This entry searches 12 crystals of space group R3m for a band gap of 0.9 eV within 0.1 eV. Each candidate is calculated in turn with PBEsol+D3(BJ) in GPAW 26.7.0. All crystal structures are those relaxed with PBEsol before the present runs. Each candidate with its known mean atomic mass:

```
candidate,mean atomic mass (u)
In2TeC,92
MgAlSbTe,75
MgZnTe2,86
GaInP2,62
Zn4CdSe5,77
GaInSbN,80
Ge2SnN4,46
MgZnSe2,62
MgZnAlGa3O8,32
MgZnS2,38
TlAgSe2,118
ZnSiP2,39
```

In earlier results for crystals of space group R3m, those whose mean atomic mass is higher mostly have a smaller band gap. The selection follows this rule, restricted to crystals of space group R3m.

The first candidate is TlAgSe2, with a band gap of 0.0 eV. Below target, so a lower mean atomic mass is needed. In2TeC, at 92 u, gives 0.0 eV. The result falls short of the target. Next is MgAlSbTe, whose mean atomic mass is lower at 75 u, and it gives 1.3 eV. A linear estimate through the last two points gives a mean atomic mass of about 80 u, so GaInSbN, at 80 u, is next. It yields 0.0 eV. Too low: the search moves to a lower mean atomic mass, choosing Zn4CdSe5 (77 u). The result is 0.8 eV. This crystal is the one that was looked for. No further candidates are checked.